## Finding a given volume per atom among crystals that contain arsenic

The question is which of 8 crystals that contain arsenic has a volume per atom of 22.91 Å³, within 0.60 Å³. The volume per atom is calculated with RPBE+D4 in VASP, one candidate at a time. The candidates are listed below together with their known mean atomic mass.

```
candidate	structure	mean atomic mass (u)
MnAs	NiAs type	64.93
InAs	zinc blende	94.87
TaAs	I4_1md	127.94
BAs	P4/mmm	42.87
InAs	wurtzite	94.87
InAs	rock salt	94.87
BAs	zinc blende	42.87
GaAs	wurtzite	72.32
```

For crystals that contain arsenic, earlier calculations indicate that where the mean atomic mass is higher, the volume per atom is mostly larger as well. This trend steers the search. The crystal BAs (zinc blende) comes first, and its volume per atom turns out to be 13.22 Å³. As the result is too low, the search moves to a higher mean atomic mass and takes InAs (zinc blende) (94.87 u), which comes out at 28.45 Å³. A straight line through the last two results puts the target at a mean atomic mass of about 75.95 u. Of the candidates left, GaAs comes nearest, at 72.32 u, and gives 22.31 Å³. The target of 22.91 Å³ is met by GaAs, at 22.31 Å³, after three runs in total.